## Screening films that contain cobalt by maximum atomic spin moment

Among 8 films that contain cobalt, we want the one that reaches a maximum atomic spin moment of 2.2 μB, within 0.1 μB. We compute the maximum atomic spin moment with r2SCAN in VASP 6.6.1, one crystal after another. Before these calculations, we relax the crystal structures with a different method, LDA.

We know the density of states near the Fermi level of every candidate from earlier calculations. The table shows them.

```
candidate        crystal structure                     film  DOS within 0.2 eV of the Fermi level (states/eV per atom)
FeCoNi(100)                   C2/m                   17.8 Å                                                        0.8
Co4Cu(001)                    Immm                    6.1 Å                                                        0.8
CoPd(10-10)                  P-3m1                    9.1 Å                                                        0.7
CoRh(100)                     Pmmn                    6.5 Å                                                        0.8
FeCoNiPt(110)                 P4mm                    7.3 Å                                                        0.8
MnCoSi(010)                   Pnma                    7.1 Å                                                        0.5
Fe2CoNi2Pt(100)                  –  12 Å, Pt at the surface                                                        0.7
Fe2CoNi(110)                P4/mmm                    6.0 Å                                                        0.6
```

For films that contain cobalt, earlier results tell us something useful: when the density of states near the Fermi level is higher, the maximum atomic spin moment is mostly smaller. So we let the density of states near the Fermi level steer the search. We begin with Co4Cu(001) and get 1.9 μB. Since we're below the target, we try CoPd(10-10), with its lower density of states near the Fermi level of 0.7 states/eV per atom. It gives 2.1 μB. Here we find it: this is the crystal we are after.